### Share of Se replaced by S and the lattice parameter a of HgSe (wurtzite)

This section determines the share of Se replaced by S at which HgSe (wurtzite) has a lattice parameter a of 4.1828 Å, within 0.0080 Å, using Stillinger-Weber in LAMMPS. Calculations can only be run at 0, 25, 50, 75 and 100 %.

The search begins at 100 %, which gives 4.1421 Å. Because the opening run already used the outermost setting and came out too low, the search could move in one direction only. The next run used 75 %, with the result 4.1791 Å. This lies within the tolerance, and the search ends here.